Picking a crystal with a set band gap from crystals that contain indium

Calculations with MS2, run in GPAW, are made one candidate at a time to find which of 12 crystals that contain indium reaches a band gap of 0.63 eV, within 0.08 eV. The structures used here come from an earlier relaxation with LDA.

Already available for all candidates is the mean atomic mass, shown in the table.

| candidate | mean atomic mass (u) |
|---|---|
| GaInTe2 (R-3m) | 109.9 |
| GaInB2Sb2P2 (P3m1) | 64.0 |
| GaInCd3SnO8 (Cm) | 54.9 |
| GaIn3Te4 (I422) | 115.6 |
| GaInSbAs (P3m1) | 95.3 |
| ScAlInN3 (P3m1) | 38.1 |
| GaInN2 (P3m1) | 53.1 |
| InBSbP (P3m1) | 69.6 |
| GaInAsP (P3m1) | 72.6 |
| GaInAsN (P3m1) | 68.4 |
| Al2GaInS6 (Cm) | 43.1 |
| GaInN2 (Pmn2_1) | 53.1 |

Among crystals that contain indium, a higher mean atomic mass mostly goes with a smaller band gap, according to earlier results. The search uses this to choose the next candidate. First in line is InBSbP, with a calculated value of 0.52 eV. The value falls short of the target, so the next choice is GaInB2Sb2P2, whose mean atomic mass is lower at 64.0 u. Its result is 0.49 eV. For GaInB2Sb2P2, the result moved away from the target. This shows that the mean atomic mass is not the whole story. The search goes on from here. To bring the value up, the search moves to a lower mean atomic mass. With 54.9 u, GaInCd3SnO8 is chosen, and it gives 0.59 eV. With 0.59 eV, GaInCd3SnO8 meets the target, after three runs in all.